## Adjusting biaxial strain in the (001) plane to reach a target minimum direct gap for HfSiSnO6 (P2)

Using PBE in VASP, I search for the biaxial strain in the (001) plane that gives HfSiSnO6 (P2) a minimum direct gap of 3.46 eV, with a tolerance of 0.01 eV. In this workflow I am limited to the settings -2, -1, 0, +1 and +2 %.

At 0 %, the first calculation yields 3.38 eV. Too low so far. I need a second point to see the direction, and the run at −1 % gives 3.43 eV. A straight line through the last two runs reaches the target at about −1.6 %. The nearest available setting is −2 %, which gives 3.46 eV. This result is close enough to the target of 3.46 eV, and I end the search after three runs.